Here the question is which of 9 crystals that contain zinc gives an effective hole mass of 0.292 mₑ. A deviation of 0.030 mₑ is allowed. The effective hole mass is calculated candidate by candidate, using PBEsol in GPAW. The table below shows the band gap for each candidate. These values come from earlier calculations.

```
candidate          band gap (eV)
Mg2Zn2TeS3 (Amm2)           0.95
ZnCd4Se3S2 (Imm2)           0.70
LaZn2SbO6 (R-3)             2.76
MgZn5O6 (R3)                1.10
MgZnTl2H6 (Fm-3m)           0.65
MgZn4CdTe6 (C2)             1.23
ZnIn2Te2Se2 (C2)            0.59
Li2Zn2AsP (P-4m2)           0.85
ZnSiO3 (Imm2)               2.51
```

The choice is guided by earlier results. In crystals that contain zinc, the band gap and the effective hole mass mostly rise together. A larger band gap points to a larger effective hole mass.

Start with LaZn2SbO6. The calculation gives 1.565 mₑ. This lies above the target. A smaller band gap should help. MgZnTl2H6 is taken next, with a band gap of 0.65 eV. The result is 0.486 mₑ. The value is too high. The next crystal, ZnIn2Te2Se2, has a smaller band gap: 0.59 eV. It gives 0.152 mₑ. Consider where the search now stands. Judging by the results and the search rule, the wanted band gap lies between 0.59 eV and 0.65 eV. Every candidate still untried falls outside this interval. The best result so far is that of ZnIn2Te2Se2. It reached 0.152 mₑ. The search therefore closes without a match.